Among 11 crystals that contain tin, which one has a band gap of 1.120 eV, within 0.100 eV? Calculations with vdW-DF-C09 in SIESTA 5.4.2 check one candidate at a time. The structures come from an earlier relaxation with PBEsol.

The candidates and their known mean atomic mass are listed here.

```
candidate	mean atomic mass (u)
Mg4SiSnO8 (F-43m)	26.6
Pd4GeSn (P-6m2)	102.8
Ba2ZrSnO6 (Fm-3m)	58.1
CoSn2 (I4/mcm)	98.8
Sr2TiSnO6 (P4/mmm)	43.8
ScAuSn (half-Heusler)	120.2
SnPbO3 (cubic perovskite)	74.8
Si3Sn (P-3m1)	50.7
SrCaSn2O6 (I-42m)	46.1
Ca2ZrSnO6 (Fm-3m)	38.6
SnC (P6_3mc)	65.4
```

We choose by mean atomic mass. For crystals that contain tin, a higher mean atomic mass has mostly gone with a smaller band gap.

1. First candidate: CoSn2. Result: 0.000 eV.
2. Below the target. The next candidate, SnPbO3, has a lower mean atomic mass of 74.8 u. It gives 1.058 eV.

This crystal fits. The search stops here.